This search targets a lattice parameter c of 15.693 Å (within 0.003 Å) for CaSi2 (R-3m), varying the share of Si replaced by Ge. All runs use PBEsol in GPAW. Runs can be performed at 0, 37.5, 50, 87.5 and 100 %, but not at any intermediate setting.

Starting at 37.5 %, we obtain 15.684 Å. The result falls short of the target, and with one point the direction is unclear. At 87.5 % we obtain 15.644 Å. Since the value moved away from the target, we turn to 0 %, which yields 15.692 Å. That result meets the target of 15.693 Å within the tolerance, and we stop after three runs.